The question for CoRh (R-3m) is at which biaxial strain in the (0001) plane its net spin moment per atom reaches 1.25 μB, within 0.01 μB. We answer it with PBE calculations in FLEUR. We can run the calculations at -3, -1.5, 0, +1.5 and +3 % and at no other settings.

Starting point: 0 %, which gives 1.16 μB. That is too low, and one run does not show which way to move, so the second run goes at -1.5 %. It gives 1.12 μB.

A linear estimate from the last two points puts the target near +3.4 %, so we run the closest setting, +3 %, and get 1.25 μB. That is inside the tolerance, so the search stops here after three runs.